**Screening crystals that contain silicon by effective electron mass**

Target: an effective electron mass of 0.26 mₑ, tolerance 0.01 mₑ, among 8 crystals that contain silicon. The calculations use GLLB-SC in GPAW and treat one candidate at a time. These calculations use structures relaxed earlier with PBE. Earlier calculations supply the band gaps listed here for all candidates.

```json
[
  {"candidate": "SiC", "structure": "zinc blende", "band gap (eV)": 2.54},
  {"candidate": "SiGe5N8", "structure": "F-43m", "band gap (eV)": 3.62},
  {"candidate": "Si5SnC6", "structure": "P31m", "band gap (eV)": 4.05},
  {"candidate": "TiSi3O8", "structure": "Immm", "band gap (eV)": 3.97},
  {"candidate": "Si3GeC2", "structure": "C222_1", "band gap (eV)": 0.88},
  {"candidate": "SiGeN2O", "structure": "Cc", "band gap (eV)": 5.96},
  {"candidate": "ZnSiN2", "structure": "P3m1", "band gap (eV)": 1.76},
  {"candidate": "Si6Ge5Sn", "structure": "Cm", "band gap (eV)": 0.53}
]
```

Among crystals that contain silicon, earlier results show that a larger band gap mostly goes with a larger effective electron mass. This guides the choice. The candidate Si6Ge5Sn goes first and gives 0.08 mₑ. The result stays under the target. The next candidate, Si3GeC2, has a larger band gap (0.88 eV) and gives 0.26 mₑ. This crystal meets the target of 0.26 mₑ. The search ends after two runs.